# On the biaxial strain in the (010) plane required for a given volume per atom of AlCu (P-1)

This problem asks for the biaxial strain in the (010) plane that brings the volume per atom of AlCu (P-1) to 14.35 Å³, within 0.02 Å³. Each run is a PBE calculation in GPAW. Calculations can be carried out only at the following settings: 0, +0.8, +1.6 and +2.4 %.

The first run, at +2.4 %, gives 14.65 Å³. It is known that stretching a crystal usually gives it more volume. As the value so far is too high, the next setting lies on the side this indicates, and the run at +1.6 % gives 14.50 Å³. A linear estimate from the last two results places the target at about +0.80 %. The closest setting available, +0.8 %, gives 14.35 Å³. This result is acceptable within the tolerance, which ends the search.